We have 16 crystals of space group I-4 and want one with an effective electron mass of 1.327 mₑ, give or take 0.040 mₑ. Each candidate gets its own r2SCAN calculation in VASP. Earlier work has calculated the minimum direct gap for all candidates. The table lists them.

```
candidate   minimum direct gap (eV)
HfSn5N8                        0.77
BPSe4                          1.92
MgCuAgSiS4                     1.94
In4SeC2S                       0.79
AlPSe4                         2.00
HfSi5N8                        4.04
Hf2TaAlO8                      4.17
Si9C                           1.35
ZnAgPO4                        2.88
HfGe5N8                        1.88
In2HgSe4                       1.04
Al2CdS4                        3.46
SiSnPb2As4                     0.52
AlTlAg2S4                      0.87
AgSiBO4                        3.44
Ga4InSb4P                      0.52
```

Earlier results for crystals of space group I-4 show that those with a larger minimum direct gap mostly have a larger effective electron mass as well. This trend guides the choice of candidates.

First up is HfGe5N8, yielding 0.234 mₑ. Since the value lies below the target, we choose Hf2TaAlO8 for its larger minimum direct gap, 4.17 eV. Its result is 1.343 mₑ. The result meets the target of 1.327 mₑ, so this crystal is the answer.